Screening crystals that contain caesium for volume per atom

We seek, among 12 crystals that contain caesium, a crystal whose volume per atom is 36.48 Å³ to within 0.90 Å³. Each candidate is calculated in turn using LDA in VASP.

Known values of the mean atomic mass for the candidates are as follows.

| candidate | structure | mean atomic mass (u) |
|---|---|---|
| Cs3Hg | Cu3Au type | 149.8 |
| CsI | CsCl type | 129.9 |
| CsSnI3 | cubic perovskite | 126.5 |
| CsPbBr3 | cubic perovskite | 116.0 |
| CsGeBr3 | cubic perovskite | 89.1 |
| CsH | R-3m | 67.0 |
| CsMgBiO3 | R3m | 69.0 |
| Cs3BiF6 | Fm-3m | 72.2 |
| CsLiMoO4 | F-43m | 42.8 |
| CsSnBr3 | cubic perovskite | 98.3 |
| CsH | NiAs type | 67.0 |
| CsRbCl3 | cubic perovskite | 64.9 |

In earlier results for crystals that contain caesium, crystals with a higher mean atomic mass mostly have a larger volume per atom. This rule, which applies to crystals that contain caesium, directs the search. The first run concerns CsMgBiO3 and gives 21.50 Å³. This is too low, so a crystal with a higher mean atomic mass is tried next: CsPbBr3, whose mean atomic mass is 116.0 u. It gives 38.75 Å³. A linear estimate based on the last two runs points to a mean atomic mass of about 109.8 u. CsSnBr3, at 98.3 u, is the nearest remaining choice and gives 36.40 Å³. The result meets the target of 36.48 Å³, so this is the crystal that was looked for.